Runs with PBEsol in the unnamed code are to find the biaxial strain in the (001) plane at which the mean nearest-neighbour distance of ZnCoTe2 (P-4m2) is 2.5098 Å, within 0.0010 Å. Choice of setting is restricted to -1.5, 0, +1.5 and +3 %.

At 0 % the result is 2.5189 Å.

So far the value is too high. It is known that stretching a crystal usually moves its atoms apart, so the next run uses -1.5 % and gives 2.5094 Å. This lies within tolerance. No further runs are needed.